This section locates the thickness of a hydrogen-capped film with (10-10) faces at which the calculated ionisation energy of SiC (wurtzite) equals 4.926 eV, within 0.004 eV. All runs use PBE in VASP 6.6.1. No setting other than 5.4, 10.7, 16.1 and 21.4 Å can be sampled.

Starting from 5.4 Å, the calculation gives 5.066 eV.

The opening run at the edge of the range produced a value that is too high. With one side excluded, the search continues at 16.1 Å, which yields 4.926 eV.

The result is close enough to the target of 4.926 eV, so no further runs are needed.